The biaxial strain in the (0001) plane is varied until the in-plane stress of GaIn3Se4 (P3m1) equals -0.73 GPa to within 0.20 GPa. Each run is a calculation with PBE+D3(BJ) in VASP 6.6.1. Calculations are available only at the following settings: -2, -1, +1 and +2 %.

Starting at -2 %, the value obtained is -1.70 GPa.
At this stage the result is too low. It is known that more stretching needs more tensile stress. The search therefore moves to +1 %, where the calculated value is 0.83 GPa.
Fitting a straight line to the two most recent runs gives an estimate of about -0.8 %. The nearest setting that can be used is -1 %, where the result is -0.78 GPa.
This is sufficiently close to -0.73 GPa, and the search concludes at this point.